We searched among 11 crystals of space group P4/nmm for one with a shortest interatomic distance of 2.31 Å, within 0.03 Å, calculating the shortest interatomic distance with PBEsol in the unnamed code for one candidate at a time.

The known values of the mean atomic mass for the candidates are collected in the following table.

```
candidate  mean atomic mass (u)
LaOF                         58
LaCuSeO                      74
Cr2C                         39
LaN                          76
ZrSnTe                      113
ScOF                         27
Fe2As                        62
LaTeCl                      101
YOF                          41
LiFeAs                       46
PbClF                        87
```

Since earlier results for crystals of space group P4/nmm show that a larger shortest interatomic distance is mostly found where the mean atomic mass is higher, the search was directed accordingly.

We began with ZrSnTe, for which the calculation yields 2.86 Å.

As the value lies above the target, the search continued with Fe2As, which has a lower mean atomic mass of 62 u and gives 2.35 Å.

A straight line through the last two results puts the target at a mean atomic mass of about 58 u. Of the candidates left, LaOF comes nearest, with 58 u. It gives 2.38 Å.

Contrary to the rule of thumb, the result for LaOF moved away from the target, indicating that the mean atomic mass is not the sole factor, and the search continued with the remaining candidates. As the value lies above the target, the search continued with YOF, which has a lower mean atomic mass of 41 u and gives 2.22 Å.

Going by a linear estimate through the last two results, the target lies at a mean atomic mass near 51 u. Among the remaining crystals, LiFeAs is closest with 46 u, and it gives 2.31 Å.

This candidate is accordingly the crystal in question, which brought the search to an end.